The workflow varies the pressure for Y2AlIn2N5 (Imm2). It stops when the calculated mean nearest-neighbour distance is within 0.002 Å of 2.261 Å. All runs use PBE in VASP. Only the settings 0, 3, 6 and 9 GPa are available for runs.

The search starts at 0 GPa. The result is 2.271 Å. The current value is too high. It is known that pressure usually brings the atoms closer together. The search therefore moves to 6 GPa, which gives 2.249 Å. Fitting a straight line to the last two runs gives an estimate of 2.7 GPa. The run is made at 3 GPa, the nearest available setting. The result is 2.260 Å. The result is close enough to the target. The search finishes after three runs.